This search looks among 12 crystals of space group P-6m2 for one whose Young's modulus is 106 GPa within 3 GPa, calculating candidates one by one with PET-MAD-S 1.6+D3(BJ) in UPET. The table below gives the volume per atom of each candidate, taken from earlier calculations.

```
candidate,volume per atom (Å³)
Al4Se3S,24.07
In2SeS,27.67
W2TeSe3,21.85
In4Se3S,28.49
GaInSeS,25.08
W2TeS3,19.49
InTe,35.23
BaScGeH,22.46
WTeSe,23.04
Y4As2Se3,27.59
MoTeSe,22.90
WMoSe2S2,19.15
```

Earlier results for crystals of space group P-6m2 show that those with a larger volume per atom mostly have a lower Young's modulus, and this guided the choice of candidates. The first calculation, for MoTeSe, yields 70 GPa. To raise the result, we choose a crystal with a smaller volume per atom, WMoSe2S2 at 19.15 Å³, which gives 106 GPa. Its value matches the target of 106 GPa within the tolerance, so this crystal is the one the search was looking for.